For KTaO3 (cubic perovskite), we look for the pressure that gives a minimum direct gap of 4.62 eV within 0.01 eV. Each run is a calculation with HSE06@PBE in GPAW 26.7.0. Before the present calculations, all structures were relaxed with PBEsol. Runs are available at 0, 5, 10, 15 and 20 GPa and at no other settings.

At 0 GPa, the calculation yields 4.53 eV. An extreme setting was tried first. Its result falls short of the target, which leaves settings on one side only. Next: 10 GPa, with 4.62 eV. This result lies within the tolerance of the target, and the search ends here.